Which of 12 crystals of two elements has a density of 10.80 g/cm³, within 0.30 g/cm³? I calculate the density with PET-OMat-S in UPET 0.3.1, one candidate at a time. The table gives the known mean atomic mass of each candidate.

| candidate | structure | mean atomic mass (u) |
|---|---|---|
| InNi3 | P6_3/mmc | 72.72 |
| Mg4Pd | Ccce | 40.73 |
| Ru5Si3 | Pbam | 73.70 |
| V2In | I4/mmm | 72.23 |
| LaC2 | I4/mmm | 54.31 |
| Ga2Te5 | I4/m | 111.06 |
| Rh2Ru5 | C2/m | 101.60 |
| FeNi | P4mm | 57.27 |
| WSi | WC type | 105.96 |
| Mn5Ge3 | P6_3/mcm | 61.57 |
| FePd3 | Cu3Au type | 93.78 |
| InSe | NiAs type | 96.90 |

I chose candidates with this in mind: among crystals of two elements, earlier results show that the density is mostly higher where the mean atomic mass is higher.

Mn5Ge3 comes first, and its density is 7.44 g/cm³.

Since the value is below the target, I choose FePd3, whose mean atomic mass is higher at 93.78 u. Its result is 10.60 g/cm³.

This crystal meets the target of 10.80 g/cm³, which ends the search.